Which biaxial strain in the (001) plane gives SiGe5N8 (I-4) a minimum direct gap of 2.30 eV? A deviation of up to 0.02 eV is accepted. The minimum direct gap is calculated with PBEsol in the unnamed code. The choice of setting is limited to -1, 0, +1 and +2 %.

A first calculation at −1 % gives 2.37 eV.

The value from the first run is too high. That run used an extreme setting, so every remaining setting lies on one side. We try 0 % next and get 2.26 eV.

No available setting works. The results for −1 % and 0 % straddle the target of 2.30 eV, yet neither is within the tolerance. We report 0 %, which gives 2.26 eV. A linear estimate places the target at about −0.4 %.